**Dependence of the volume per atom of Cr2CuAgSe4 (Cm) on biaxial strain in the (001) plane**

The aim is to find the biaxial strain in the (001) plane at which the volume per atom of Cr2CuAgSe4 (Cm) reaches 18.90 Å³, within 0.02 Å³. Calculations with LDA in VASP 6.6.1 are used to answer this. Because the runs were restricted to 0, +1, +2 and +3 %, intermediate settings are not considered here.

At 0 %, the initial calculation yields 18.75 Å³.

Given that stretching a crystal usually gives it more volume, and that the present value is too low, the setting +2 % follows. Its result is 19.04 Å³.

A straight line through the last two runs reaches the target at about +1.0 %. The nearest available setting is +1 %, which gives 18.89 Å³.

That value is acceptable, and the search is complete.